For Ca4SnPbO8 (P2/m), the biaxial strain in the (100) plane required for a band gap of 2.52 eV within 0.01 eV is located by successive r2SCAN runs in VASP. Calculations are available only at the following settings: -3, -2, -1 and 0 %.

At −3 %, the initial calculation yields 2.60 eV. An extreme setting was tried first. Its result was too high, which leaves only the settings on one side of it. Of these, −2 % is run next and gives 2.56 eV. From a straight line through the last two runs, the target lies at about −1.0 %. The run at −1 %, the closest available setting, gives 2.52 eV. This agrees with the target within the tolerance. The search ends after three runs.